**Biaxial strain in the (11-20) plane required for a given mean nearest-neighbour distance of Mg2Mn3AlSe8 (R-3m)**

This memo describes a search for the biaxial strain in the (11-20) plane at which Mg2Mn3AlSe8 (R-3m) has a mean nearest-neighbour distance of 2.593 Å, with a tolerance of 0.001 Å. The calculations use MACE-MPA-0 in MACE 0.3.16. Calculations are available only at the following settings: -1, 0, +1 and +2 %.

An initial run is made at 0 % and gives 2.583 Å. With the result too low, the next setting is chosen on the side indicated by physics: stretching a crystal usually moves its atoms apart. The run at +1 % returns 2.593 Å. The result is close enough to the target, and the search stops after two runs.